I looked for the biaxial strain in its plane at which the band gap of HfTeSe (single layer) reaches 0.69 eV, within 0.04 eV, by calculating it with HSE06 in VASP 6.6.1. The crystal structures had been relaxed with PBEsol before these calculations. Only 0, +1.5, +3 and +6 % can be used as settings.

A first run at 0 % results in 0.18 eV.

The value from the first run, taken at an end of the range, was too low. The settings left to try all lie on the same side of it. Of these, +3 % is next, with a result of 0.67 eV. This falls within the tolerance, which ends the search after two runs.